Calculations with WC in SIESTA, done one candidate at a time, are used to find which of 12 crystals that contain boron has a minimum direct gap of 4.80 eV within 0.20 eV. From earlier calculations, the mean nearest-neighbour distance of every candidate is already known:

| candidate | mean nearest-neighbour distance (Å) |
|---|---|
| LuBO3 (R-3c) | 1.5567 |
| BN (rock salt) | 1.7498 |
| LiGeBO4 (I-4) | 1.5975 |
| AlBN2 (P3m1) | 1.6487 |
| B2SbAs (P3m1) | 2.1400 |
| BCl3 (P6_3/m) | 2.1722 |
| B2TeC (I-42d) | 1.8599 |
| B5Sb2P3 (R3m) | 2.0203 |
| LuBSe3 (R-3c) | 2.1295 |
| Ba2MgB2O6 (R-3m) | 1.7069 |
| Sr2MgB2Se6 (C2/m) | 2.2381 |
| ScGaInBN4 (P2/m) | 1.7079 |

In earlier results for crystals that contain boron, crystals whose mean nearest-neighbour distance is larger mostly had a smaller minimum direct gap. The search follows this rule within the family.

The first candidate is B2TeC, with a minimum direct gap of 0.23 eV. With the result too low, LuBO3 is chosen for its smaller mean nearest-neighbour distance of 1.5567 Å. It returns 5.40 eV. On a straight line through the previous two results, the target falls at a mean nearest-neighbour distance of about 1.5919 Å. Next is LiGeBO4 (1.5975 Å), giving 4.73 eV. Here the crystal that was looked for is found, and no further candidates are needed.